Let us find, among 13 crystals that contain arsenic, one whose mean nearest-neighbour distance is 2.41 Å within 0.04 Å. We calculate the candidates one by one with r2SCAN+D3(BJ) in VASP 6.6.1. To guide the choice, we use the mean atomic mass, which is known for all candidates:

| candidate | mean atomic mass (u) |
|---|---|
| Sc2SbAsTe2Se4 (Pm) | 85.77 |
| GaB5AsN5 (P1) | 22.39 |
| GaBAsP (R3m) | 46.61 |
| TiAs2O6F2 (P-3m1) | 30.15 |
| Al3Ga3Sb2As3P (P31m) | 65.78 |
| SiPbAs2 (R3m) | 96.28 |
| Al3B5As8 (P3m1) | 45.90 |
| ScIn2Bi2As (P-6m2) | 127.91 |
| PtAs2 (P-3m1) | 114.97 |
| In4AsP3 (P-43m) | 78.39 |
| NbAsS4 (Cm) | 49.34 |
| Al3B3AsN5 (Cm) | 21.53 |
| Ga4SbAs3 (P-43m) | 78.18 |

For crystals that contain arsenic, earlier results show the mean atomic mass and the mean nearest-neighbour distance mostly rising together, so a higher mean atomic mass suggests a larger mean nearest-neighbour distance. That guides our choice.

Our first calculation is for NbAsS4, and it gives a mean nearest-neighbour distance of 2.36 Å.

Since the result is too low, Al3Ga3Sb2As3P comes next. Its mean atomic mass of 65.78 u is higher. The calculation gives 2.44 Å.

This crystal meets the target, and we have found it after two runs.